This study addressed the pressure required for a minimum direct gap of 0.52 eV in Sc2GeTe3Se (Imm2), within 0.01 eV. The minimum direct gap was calculated with r2SCAN using the unnamed plane-wave code. Only the settings 0, 0.5, 1 and 1.5 GPa were available for the calculations.

A first calculation was performed at 0 GPa and yielded 0.59 eV. With the first result too high at an end of the available range, all remaining candidates lay on a single side. 0.5 GPa was tried next and gave 0.55 eV. A straight line through the last two runs reached the target at about 0.88 GPa. The nearest available setting, 1 GPa, gave 0.52 eV. This met the target of 0.52 eV within the tolerance, completing the search after three runs.

The runs described above were made in the order shown below.

```
pressure (GPa),minimum direct gap (eV)
0,0.59
0.5,0.55
1,0.52
```